Among 9 crystals that contain tin, we are looking for an elastic constant C11 of 223 GPa, within 7 GPa, calculating one candidate after another with PBEsol in VASP. For each candidate, the mean nearest-neighbour distance is known from calculations done before. The values are:

| candidate | mean nearest-neighbour distance (Å) |
|---|---|
| GeSn5N8 (F-43m) | 2.0550 |
| GdAuSn (half-Heusler) | 2.8941 |
| Mg4SnN4 (P-43m) | 2.0852 |
| CdSnS2 (R-3m) | 2.7630 |
| SiSn2 (I4_1/amd) | 2.7732 |
| Sn3SeS2 (P-3m1) | 2.8929 |
| TiSnO3 (cubic perovskite) | 2.1124 |
| CoAg2Sn2 (P-6m2) | 2.6377 |
| CsSnI3 (cubic perovskite) | 3.3344 |

Among crystals that contain tin, a larger mean nearest-neighbour distance has mostly gone with a lower elastic constant C11 in earlier results, so that is our guide here.

First up is GdAuSn, with an elastic constant C11 of 139 GPa.

To bring the value up to the target, we chose a crystal with a smaller mean nearest-neighbour distance, namely CoAg2Sn2 at 2.6377 Å. The result is 174 GPa.

That is too low, so we moved to a crystal with a smaller mean nearest-neighbour distance: Mg4SnN4, at 2.0852 Å. It gives 227 GPa.

With that, we have found the crystal we wanted, and no further candidates need checking.